Which strain along [100] under uniaxial stress gives Hf2Au (I4/mmm) a volume per atom of 20.39 Å³, within 0.01 Å³? Calculations with PET-OMat-S, carried out in UPET 0.3.1, settle this. No settings other than -2.25, -1.5, -0.75 and 0 % can be run.

The search begins at -1.5 %, which yields 20.45 Å³.

The value so far is too high. It is known that stretching a crystal usually gives it more volume. The next run therefore uses -2.25 %, which gives 20.39 Å³. This result is within the tolerance. No further run is needed.